# A search among point defects in crystals that contain zinc for a wanted value of defect formation energy

Which of the 12 point defects in crystals that contain zinc has a defect formation energy within 0.3 eV of 14.5 eV? I calculated the candidates in turn with PBEsol, using Quantum ESPRESSO. From earlier calculations, the outward shift of the neighbours is already available for all candidates:

```
candidate    crystal structure                                                     defect  mean outward shift of neighbours (Å)
MgZn2O3                   P3m1                  O vacancy (site 1 of 6), cell of 35 atoms                                 -0.09
MgZnSi2O6                   R3                        Zn-on-Mg antisite, cell of 40 atoms                                  0.01
ZnCdO2                    P3m1                 Zn vacancy (site 1 of 2), cell of 31 atoms                                  0.19
ZnCd3S4                     Cm           S-on-Cd antisite (site 2 of 3), cell of 32 atoms                                  0.20
ZnCd5O6                  P-3m1          Zn-on-Cd antisite (site 2 of 3), cell of 36 atoms                                 -0.14
Mg3ZnO4                  Pm-3m                               Mg vacancy, cell of 31 atoms                                  0.11
MgZn3O4                  Pm-3m        O vacancy (next to 2 Mg and 4 Zn), cell of 31 atoms                                 -0.06
TiZnO3                     R-3                               Ti vacancy, cell of 39 atoms                                  0.23
InGaZnO4                  Imma  O vacancy (next to 1 Ga, 2 In and 1 Zn), cell of 27 atoms                                 -0.07
ZnGa6SiN8                P-42m        N vacancy (next to 3 Ga and 1 Si), cell of 31 atoms                                 -0.05
Zn2CdHg3Te6               P3m1                 Hg vacancy (site 1 of 3), cell of 35 atoms                                 -0.34
ZnCd2Te3                 I-4m2                        Zn-on-Cd antisite, cell of 30 atoms                                 -0.15
```

Earlier results for point defects in crystals that contain zinc show that those with a larger outward shift of the neighbours mostly also have a higher defect formation energy, and this is used to guide the choice of candidates. The calculation for the Zn vacancy in ZnCdO2, the first candidate, gives 5.7 eV. The value is too low. Moving to a larger outward shift of the neighbours, the next candidate was the Ti vacancy in TiZnO3, with 0.23 Å, and it gave 14.3 eV. This crystal is therefore the one that was sought.